**The lattice parameter c of NbB2 (P6/mmm) as a function of pressure**

At which pressure does NbB2 (P6/mmm) reach a lattice parameter c of 3.300 Å, within 0.002 Å? We answer this with PBE calculations in VASP. We can run at 0, 2.5, 5 and 10 GPa only.

A first run at 0 GPa returns 3.324 Å. Next comes 2.5 GPa, chosen because pressure usually shortens the lattice parameters and the value so far is too high. This run gives 3.312 Å. Linearly, the last two runs point to about 5.0 GPa. Running at 5 GPa, the nearest available, yields 3.301 Å. Since this falls within the tolerance, no further run is needed.